At what biaxial strain in the (001) plane does the density of YCrO3 (Pnma) come to 5.680 g/cm³, within 0.005 g/cm³? Calculations with PBE in VASP provide the answer. Only a fixed set of settings could be run, namely -1.5, -1, -0.5 and 0 %.

At -1.5 %, the first calculation yielded 5.714 g/cm³. The last result was too high, and because stretching a crystal usually lowers its density, the following run used -1 %. It returned 5.683 g/cm³. The result meets the target of 5.680 g/cm³ within the tolerance, which ended the search after two runs.